The question is which of 14 point defects in crystals that contain carbon has a change in volume per atom of −1.6 %, within 0.3 %. We calculate the change in volume per atom one candidate at a time with SevenNet-0 in SevenNet.

For each candidate, the distance to the site's neighbours from earlier calculations is listed below.

```
candidate  crystal structure                                            defect  mean distance to neighbours (Å)
Ti2CN                   Pmmn                         S-doped, cell of 32 atoms                            2.305
TaNb5C6                  R32                         S-doped, cell of 24 atoms                            2.386
ZrHfCN                   R3m                                           14.3% O                            2.392
Re2C                P6_3/mmc                                            25% Ag                            2.530
Cr2AlC              P6_3/mmc                        Ga-doped, cell of 32 atoms                            2.754
Mo2C                    Pbcn                                          12.5% Si                            2.472
HfTi2CN2                P3m1  12.5% Nb, +1% biaxial strain in the (0001) plane                            2.221
TiNbCN                  P3m1                         V-doped, cell of 36 atoms                            2.145
V2SiC                   R-3m                                             25% N                            1.979
Ta6NbC7                 R-3m                                          14.3% Si                            2.737
TiTaCN                   R3m                                           14.3% O                            2.327
Ti4NbC2N3                R3m                                           8.33% O                            2.160
TaNb2CN2                P3m1                        Pb-doped, cell of 24 atoms                            2.454
Si7SnC8                  R3m                                           4.17% B                            2.028
```

The choice is guided by earlier results for point defects in crystals that contain carbon, where a larger distance to the site's neighbours usually came with a larger change in volume per atom.

Starting with HfTi2CN2 with 12.5% Nb, we get a change in volume per atom of 0.8 %. Since the value is too high, we try Si7SnC8 with 4.17% B, which has a smaller distance to the site's neighbours of 2.028 Å. Result: 1.0 %. The result for Si7SnC8 with 4.17% B moved away from the target, against the rule of thumb, so distance to the site's neighbours is clearly not the whole story. We carry on. Since the value is too high, we try V2SiC with 25% N, which has a smaller distance to the site's neighbours of 1.979 Å. Result: −1.7 %. So this is the one, and the search ends here.